Finding the pressure that gives Os (hcp) the wanted lattice parameter c

The task is to find the pressure that brings the lattice parameter c of Os (hcp) to 4.293 Å, within 0.001 Å, using PBEsol in ABINIT. Before guessing, remember that the setting can only be 0, 2.5, 5 and 7.5 GPa, because those are the runs we are able to do.

Starting with 0 GPa, the result is 4.308 Å. With the value too high, and given that pressure usually shortens the lattice parameters, the next setting to try is 5 GPa. It gives 4.293 Å. Close enough to 4.293 Å, and the search ends after two runs.